The task is to find the biaxial strain in the (10-10) plane at which AlB2 (P6/mmm) has a maximum zone-centre phonon frequency without LO shift of 994 cm⁻¹, to within 1 cm⁻¹. The calculations use WC in SIESTA 5.4.2. Calculations are available only at the following settings: 0, +0.75, +1.5 and +2.25 %.

At 0 %, the starting point, the result is 1002 cm⁻¹. The search began at one boundary of the settings, where the value proved too high. Moving to the only side left, it tries +1.5 % and finds 995 cm⁻¹. Since this lies within the tolerance, the search is finished.